The question here is which of 10 films with (001) faces that contain oxygen has an ionisation energy of 5.395 eV to within 0.200 eV. We calculate the ionisation energy candidate by candidate with PBE+D3(BJ), using VASP 6.6.1. All structures were taken from an earlier relaxation with PBEsol. The following table collects the band gap for each candidate, as obtained in earlier calculations.

| candidate | crystal structure | film | band gap (eV) |
|---|---|---|---|
| GeSnO4(001) | P2_1/c | 9.8 Å | 0.87 |
| KAgSiO3(001) | C2/c | 10.0 Å | 2.17 |
| BeO(001) | P4_2/mnm | 12.1 Å | 5.52 |
| Ba2PbO4(001) | I4/mmm | 6.6 Å | 1.57 |
| KClO4(001) | Pnma | 7.3 Å | 5.64 |
| SiO2(001) | P4_32_12 | 5.3 Å | 3.28 |
| SnO2(001) | rutile | 8.0 Å | 0.55 |
| ZnO(001) | rock salt | 6.4 Å | 0.76 |
| SiGeO4(001) | C2 | 12.7 Å | 2.87 |
| SrMgO2(001) | Pnma | 16.3 Å | 2.86 |

Among films with (001) faces that contain oxygen, a larger band gap has mostly gone together with a higher ionisation energy in earlier results. This trend guides which candidate we try next. For KAgSiO3(001), the first candidate, we obtain 3.902 eV. Since the value is too low, the next candidate should have a larger band gap. We chose SiO2(001), with 3.28 eV, and found 7.897 eV. A linear estimate from the two latest results points to a band gap around 2.58 eV, and SrMgO2(001) (2.86 eV) is the nearest candidate still left. It gives 5.470 eV. This is close enough to 5.395 eV to satisfy the tolerance, and we take this crystal as the result.